# Tuning the volume per atom of SnO2 (I4_1/amd) by strain along [110] under uniaxial stress

Goal: find the strain along [110] under uniaxial stress that brings the volume per atom of SnO2 (I4_1/amd) to 14.53 Å³, give or take 0.01 Å³. Method: PBE, code: CP2K. Calculations can be done at -3, -2, -1 and 0 %, and at no other setting.

A first calculation at 0 % yields 14.64 Å³. The value so far is too high. Since stretching a crystal usually gives it more volume, the next setting to try is -2 %, which gives 14.57 Å³.

A straight line through the last two runs reaches the target at about -3.1 %. The nearest setting we can use is -3 %, and it gives 14.54 Å³. This is close enough to the target of 14.53 Å³, and the search stops after three runs.